Finding a wanted ionisation energy among films with (010) faces

The task is to find, among 13 films with (010) faces, a crystal with an ionisation energy of 5.524 eV, within 0.080 eV. Each candidate is calculated in turn with LDA in GPAW. The geometries used here come from an earlier relaxation with PBEsol. Earlier calculations give the band gap of each candidate, listed below.

| candidate | crystal structure | film | band gap (eV) |
|---|---|---|---|
| GeSnTe2(010) | Cm | 8.6 Å | 0.6 |
| Ga2AsP(010) | Cm | 17.6 Å | 1.1 |
| Sc2AlIn3N6(010) | – | 10 Å, N at the surface | 0.4 |
| Bi4Te3S3(010) | Cm | 4.2 Å | 1.3 |
| GaHO2(010) | Pnma | 7.4 Å | 2.5 |
| ZnGeN2(010) | Pna2_1 | 9.6 Å | 1.7 |
| Si2GeN4(010) | P2_1/m | 4.5 Å | 0.6 |
| K3Se2Cl3O7(010) | – | 8 Å, Se at the surface | 2.3 |
| Ga3InSb2AsP(010) | Cm | 8.4 Å | 0.9 |
| SrSnS3(010) | Pnma | 5.8 Å | 1.4 |
| Li4BrCl3(010) | C2/m | 9.1 Å | 4.6 |
| MgZn2CdTe4(010) | Cm | 8.8 Å | 1.8 |
| As2Te2S(010) | Cm | 3.9 Å | 1.2 |

Earlier results give us a hint for films with (010) faces. Those whose band gap is larger mostly have an ionisation energy that is higher, so we pick candidates with that in mind.

The search begins with Li4BrCl3(010), which gives 6.595 eV.

We need to come down, so we try a smaller band gap: GaHO2(010) at 2.5 eV, which gives 6.987 eV.

This time the rule of thumb fails: GaHO2(010) takes us further from the target, which shows that the band gap alone does not decide the outcome. We continue. We need to come down, so we try a smaller band gap: GeSnTe2(010) at 0.6 eV, which gives 4.622 eV.

A straight line through the last two results puts the target at a band gap of about 1.3 eV. Of the crystals left, Bi4Te3S3(010) comes nearest, at 1.3 eV, and gives 4.754 eV.

We need to go up, so we try a larger band gap: K3Se2Cl3O7(010) at 2.3 eV, which gives 5.965 eV.

A linear estimate from the last two results points to a band gap near 1.9 eV. Among those left, MgZn2CdTe4(010) is closest with 1.8 eV, and its result is 5.576 eV.

That lies close enough to 5.524 eV, so this is the crystal the search was meant to find.